Which of 13 crystals of space group Cm has a minimum direct gap of 1.39 eV, to within 0.10 eV? To answer this, the minimum direct gap is calculated with PBEsol in GPAW 26.7.0 for one candidate at a time. Each candidate is listed below with its mean atomic mass, which does not need to be calculated.

```
candidate,mean atomic mass (u)
LaY3Si6N8O6,32.59
Hf2Sn2SeS7,74.82
SnSeS,76.58
HfTi2Pb3O9,69.32
K3TaNb2O9,41.87
MgZn3Te4,91.36
MgZn3Se4,67.04
ZnCd4Te5,115.30
Al6Sb5As,70.47
AlGaIn2O6,42.23
HfCdO3,67.78
LuY3Si6N8O6,34.09
MgTiO3,24.03
```

Earlier results for crystals of space group Cm show that those with a higher mean atomic mass mostly have a smaller minimum direct gap, and this guides the choice of candidates.

The first calculation, for LaY3Si6N8O6, gives a minimum direct gap of 3.31 eV. The result lies above the target. A candidate with a higher mean atomic mass is therefore selected, namely SnSeS, at 76.58 u, and its calculation yields 0.39 eV. A straight line through the last two results places the target at a mean atomic mass of about 61.51 u. Of the remaining candidates, MgZn3Se4 comes closest, with 67.04 u, and gives 1.45 eV. This crystal thus satisfies the criterion, and the search ends here.